Screening crystals that contain scandium for a given formation energy

Using VASP with PBEsol, we calculate the formation energy of one candidate at a time until one of the 14 crystals that contain scandium comes within 0.1000 eV/atom of -1.8332 eV/atom.

The table below lists the mean nearest-neighbour distance of each candidate, taken from earlier calculations.

| candidate | structure | mean nearest-neighbour distance (Å) |
|---|---|---|
| LaSc2BiO6 | P4/mmm | 2.177 |
| BaSc2SnO6 | P4/mmm | 2.180 |
| LuScGa2O6 | P-3m1 | 1.979 |
| ScIn5N6 | P31m | 2.130 |
| ScAlCd4O7 | P6_3/mmc | 2.077 |
| ScNbSi4 | I4/mmm | 2.588 |
| ScCrO3 | R3c | 1.977 |
| YSc2AlO6 | Cm | 1.979 |
| Li2ScTa | Pmm2 | 2.746 |
| ScRh6Se2C2 | Pm | 2.123 |
| ScSbO3 | R3m | 2.021 |
| Sc2RuBiO6 | R3 | 2.063 |
| YScIn2N4 | Pmmm | 2.299 |
| ScAlO3 | Cm | 1.866 |

The search is guided by a trend seen in earlier results for crystals that contain scandium, where a larger mean nearest-neighbour distance mostly goes with a higher formation energy.

We start with ScSbO3. Its formation energy is -2.4685 eV/atom. We fell short, so next comes ScRh6Se2C2, whose mean nearest-neighbour distance of 2.123 Å is larger. Its result is -0.1588 eV/atom. A linear estimate from the last two results points to a mean nearest-neighbour distance near 2.049 Å. The closest remaining candidate is Sc2RuBiO6 (2.063 Å), which gives -2.2355 eV/atom. Fitting a straight line through the last two points, we aim for a mean nearest-neighbour distance of about 2.075 Å. That leads us to ScAlCd4O7 (2.077 Å), which gives -1.8516 eV/atom. So this crystal fits the target within the tolerance, and we stop here.